Suppose we want the density of Ba3Zr2Te3S4 (I4mm) to be 5.051 g/cm³, within 0.040 g/cm³. At which pressure does this happen? We find out through calculations with PBE, run in SIESTA 5.4.2. Only 0, 2, 4 and 6 GPa are available as settings for the runs, and any answer must be chosen from among them.

The first run is made at 0 GPa and gives a value of 4.707 g/cm³.

With a value that is too low, we can use what physics tells us to pick the next setting. In this case pressure raises the density, which points toward 4 GPa, and that setting gives 5.120 g/cm³.

Because the target is somewhere between the values at 0 GPa and 4 GPa, the next step is 2 GPa, which yields 4.929 g/cm³.

Since 2 GPa and 4 GPa are neighbours and the target 5.051 g/cm³ lies between their results, there is nothing left to try, and neither result is close enough. The best we can offer is 4 GPa, with 5.120 g/cm³. A straight line through the two results reaches the target at roughly 3.3 GPa.